### Finding the share of S replaced by Se that gives Mg2GaAgS4 (Pmn2_1) the wanted volume per atom

Question: which share of S replaced by Se brings the volume per atom of Mg2GaAgS4 (Pmn2_1) to 21.65 Å³, within 0.20 Å³? We use PBEsol calculations in VASP to find out. You can run the calculation at 0, 37.5, 50, 87.5 and 100 %, but at no other setting.

The search starts at 37.5 %, with a result of 23.01 Å³. The value is too high. We do not yet know the direction. A second run at 87.5 % gives 24.80 Å³. Wrong direction. We go to the other side, to 0 %, and get 21.76 Å³. This lies within the tolerance. The search took three runs.